Candidates from crystals of two elements with a required effective hole mass

Among 11 crystals of two elements, one with an effective hole mass of 1.886 mₑ (tolerance 0.030 mₑ) is sought. Candidates are calculated one after the other with PBEsol in Elk 10.4.9. These calculations start from structures that had previously been relaxed with r2SCAN.

For each candidate, the band gap is already known from previous calculations. The values are:

| candidate | structure | band gap (eV) |
|---|---|---|
| BaS | rock salt | 2.1 |
| CsF | rock salt | 5.3 |
| PbS | rock salt | 0.3 |
| CsI | CsCl type | 3.6 |
| AlN | zinc blende | 3.2 |
| SrS | rock salt | 2.4 |
| GeC | zinc blende | 1.5 |
| CaS | rock salt | 2.2 |
| GeC | P6_3mc | 2.0 |
| SiC | zinc blende | 1.2 |
| SnC | zinc blende | 0.7 |

The choice of candidates is guided by earlier results for crystals of two elements, in which a larger band gap mostly came with a larger effective hole mass.

The search begins with CsI. Its calculated effective hole mass is 0.971 mₑ. Since the value is too low, the next candidate is CsF, with a larger band gap of 5.3 eV. Its result is 1.903 mₑ. Since this is within the tolerance of the target, no further crystals need to be examined.